At what number of layers does PbO (Pmn2_1) reach an ionisation energy of 4.704 eV, to within 0.003 eV? To find out, we run LDA calculations in SIESTA at several settings. The geometries going into these calculations come from a prior relaxation with PBE+D3(BJ). Calculations are possible at 1, 2, 3 and 4 layers, and at no other settings.

We start at 1 layer and get 4.871 eV. With the first run at the end of the range already too high, every remaining candidate lies on one side. The workflow picks 2 layers and obtains 4.749 eV.

We are getting closer but are not there yet, so we continue to 3 layers and obtain 4.711 eV. We keep going the same way, now to 4 layers, since the last step did not reach the target. The result is 4.704 eV. That meets the target: at 4 layers, the value is 4.704 eV. The search took four runs.